**The transverse speed of sound of crystals of space group I-4m2 that contain selenium and the search for a target value**

To find the crystal among 11 crystals of space group I-4m2 that contain selenium whose transverse speed of sound is 1.436 km/s, within 0.040 km/s, the candidates were calculated one by one with VASP 6.6.1 at the PBEsol level. For each candidate, the mean atomic mass is already known, as shown in the table below.

```json
[
  {"candidate": "Zn3Se2S", "mean atomic mass (u)": 64.4},
  {"candidate": "Mg3Se2S", "mean atomic mass (u)": 43.8},
  {"candidate": "Zn2BeSeS2", "mean atomic mass (u)": 47.1},
  {"candidate": "Hg5SeS4", "mean atomic mass (u)": 121.0},
  {"candidate": "Cd5TeSe4", "mean atomic mass (u)": 100.6},
  {"candidate": "MgHg4Se5", "mean atomic mass (u)": 122.2},
  {"candidate": "Cd2HgSe3", "mean atomic mass (u)": 110.4},
  {"candidate": "Zn2CdSe3", "mean atomic mass (u)": 80.0},
  {"candidate": "Al2AgAsSe2", "mean atomic mass (u)": 65.8},
  {"candidate": "Mg2Zn2CdSe5", "mean atomic mass (u)": 68.7},
  {"candidate": "Zn2CdSeS2", "mean atomic mass (u)": 64.4}
]
```

The choice of candidates was guided by earlier results for crystals of space group I-4m2 that contain selenium, which show that those with a higher mean atomic mass mostly have a lower transverse speed of sound.

The first calculation was done for Al2AgAsSe2, and the result is 2.219 km/s. This is too high, so the next candidate should have a higher mean atomic mass: Cd5TeSe4, with a mean atomic mass of 100.6 u, which gives 1.618 km/s. According to a straight line through the last two results, a mean atomic mass of about 111.1 u should meet the target. The closest of the remaining crystals is Cd2HgSe3, with 110.4 u, which gives 1.525 km/s. The last two results give a straight line that reaches the target at a mean atomic mass of roughly 119.8 u, and Hg5SeS4, whose mean atomic mass of 121.0 u is nearest among those left, gives 1.408 km/s. Since this result lies within the tolerance, this crystal is the one being looked for, and the search was complete after four runs.